Search for a target formation energy among crystals that contain magnesium

To find which of 9 crystals that contain magnesium reaches a formation energy of −1.1010 eV/atom to within 0.0400 eV/atom, candidates were calculated in turn using MS2 as implemented in GPAW. Earlier calculations give the volume per atom for each candidate, as shown below.

| candidate | structure | volume per atom (Å³) |
|---|---|---|
| MgCdSeS | R3m | 25.625 |
| MgCdSe2 | P3m1 | 27.357 |
| MgGeSbAs | I2_12_12_1 | 27.730 |
| Mg4TeSeS2 | Cm | 25.965 |
| CaMgAsBr | Pmm2 | 32.687 |
| MgZnSe2 | P4/mmm | 19.396 |
| Mg2AgRh | Heusler | 16.048 |
| Mg2C | antifluorite | 13.202 |
| MgCu2Ge | Heusler | 13.932 |

Earlier results for crystals that contain magnesium show that those with a larger volume per atom mostly have a lower formation energy, and this trend guided the choice. For MgCu2Ge, the first crystal calculated, the formation energy is −0.0419 eV/atom. The result lies above the target, and the search moves to a larger volume per atom. For MgCdSe2 (27.357 Å³) the calculation yields −0.9703 eV/atom. A straight line through the last two results puts the target at a volume per atom of about 29.247 Å³. Of the remaining candidates, MgGeSbAs comes closest with 27.730 Å³, and it gives −0.1769 eV/atom. With MgGeSbAs, the result moved away from the target despite the rule of thumb, a sign that the volume per atom does not account for everything. As the value is above the target, CaMgAsBr is chosen next for its larger volume per atom of 32.687 Å³, and it gives −1.0976 eV/atom. This crystal is therefore the one that was sought, and the search ended there.